## Strain along [0001] under uniaxial stress as a route to a target maximum zone-centre phonon frequency without LO shift in ScInN2 (R-3m)

This search looks for the strain along [0001] under uniaxial stress at which the maximum zone-centre phonon frequency without LO shift of ScInN2 (R-3m) equals 594.2 cm⁻¹, to within 0.7 cm⁻¹. All runs are done with PBEsol in the unnamed plane-wave code. Runs can only be done at -4.5, -3, -1.5 and 0 %.

The first run, at 0 %, gives 581.1 cm⁻¹. The result of the first run, taken at an end of the available settings, is too low. This leaves the settings on one side only. With −1.5 %, the calculation gives 586.4 cm⁻¹. That step went the right way, though not far enough. A run at −3 %, further in the same direction, gives 590.9 cm⁻¹. By a linear estimate from the last two runs, the target lies at about −4.1 %. The next run uses the nearest setting, −4.5 %, and gives 594.6 cm⁻¹. This is within the tolerance, and the search ends after four runs.